# Screening films that contain selenium for a target surface energy

Question: which of 8 films that contain selenium has a surface energy of 0.320 J/m², within 0.007 J/m²? The surface energy is calculated with PET-MAD-S 1.6 in UPET 0.3.1, one candidate at a time. From earlier calculations, the candidates have the following mean nearest-neighbour distances:

\begin{tabular}{lrrr}
\hline
candidate & crystal structure & film & mean nearest-neighbour distance (Å) \\
\hline
Sc2Ge2Te3Se2(010) & Cm & 5.7 Å & 2.68 \\
GeSn2Te2Se(11-20) & P3m1 & 8.5 Å & 2.79 \\
BeSe(110) & zinc blende & 10.9 Å & 2.19 \\
SnPb2TeSe2(010) & Imm2 & 9.3 Å & 2.96 \\
MgCd2HgSe4(010) & Cm & 8.6 Å & 2.57 \\
PbSe(001) & rock salt & 9.3 Å & 3.00 \\
CdSe(10-10) & wurtzite & 7.6 Å & 2.58 \\
LaSeBr(010) & Pnma & 4.5 Å & 2.95 \\
\hline
\end{tabular}

For films that contain selenium, earlier results suggest that the surface energy is mostly lower where the mean nearest-neighbour distance is larger, so the choice follows the mean nearest-neighbour distance.

MgCd2HgSe4(010) comes first. Its surface energy is 0.361 J/m². To come down, the next choice is Sc2Ge2Te3Se2(010), whose mean nearest-neighbour distance of 2.68 Å is larger. It gives 0.170 J/m². Linear estimate: a mean nearest-neighbour distance of about 2.59 Å. Nearest remaining candidate CdSe(10-10) (2.58 Å), result 0.317 J/m². That matches the target of 0.320 J/m², so this is the crystal sought, found after three runs.